This part records a search among 12 crystals of space group R3m that contain phosphorus for a formation energy of -0.34 eV/atom, within 0.01 eV/atom. Each candidate was calculated on its own with LDA in VASP 6.6.1. For reference, this table shows the volume per atom of each candidate from earlier calculations.

```
candidate   volume per atom (Å³)
In2AsP                     26.13
Ga5PbP4                    21.23
Ga5Sb2As2P                 23.82
In5Sb2As2P                 29.34
Al2In2As3P                 24.25
Al2AsP                     21.29
GaIn3SbP3                  25.45
Al3GaAsP3                  20.59
Al5Sb2As2P                 24.40
Al2In3AsP4                 23.34
Ga2SbP                     23.59
Al2InBP4                   19.04
```

I chose candidates using a trend from earlier results for crystals of space group R3m that contain phosphorus. Within this group, a larger volume per atom is mostly accompanied by a higher formation energy. I started with Ga5Sb2As2P, whose formation energy came out as -0.21 eV/atom. The result was above the target, so the next run was Al2AsP, with its smaller volume per atom of 21.29 Å³. It gave -0.53 eV/atom. A straight line through the last two results puts the target at a volume per atom of about 22.79 Å³. Of the candidates left, Al2In3AsP4 comes nearest with 23.34 Å³, and it gave -0.33 eV/atom. The value is close enough to -0.34 eV/atom, so this crystal is the one I wanted, found after three runs.